## Setting the shear strain between [11-20] and [0001] to reach a wanted minimum direct gap for BN (P6_3/mmc)

In this exercise we ask at which shear strain between [11-20] and [0001] the minimum direct gap of BN (P6_3/mmc) reaches 4.448 eV, within 0.004 eV. We answer it with LDA calculations in Elk 10.4.9. All crystal structures were first relaxed with r2SCAN+rVV10, and the calculations were then done on those structures. The available settings are limited to 0, +1.2, +2.4 and +3.6 %.

Run one is at 0 % and yields 4.455 eV.

We began at one end of the range and got a value above the target. The search can only continue in one direction now. Trying +1.2 % gives 4.446 eV. That is close enough to the target of 4.448 eV, and we can stop.